This search determines the biaxial strain in the (110) plane that brings the mean nearest-neighbour distance of WO3 (ReO3 type) to 1.904 Å (tolerance 0.002 Å). Each run is a PBE calculation in GPAW 26.7.0. Runs are available only at -3, -2, -1 and 0 %.

A first calculation at -2 % yields 1.893 Å. The result so far is too low. Since stretching a crystal usually moves its atoms apart, the next run uses -1 %, which gives 1.903 Å. The value falls inside the tolerance, and the search ends here.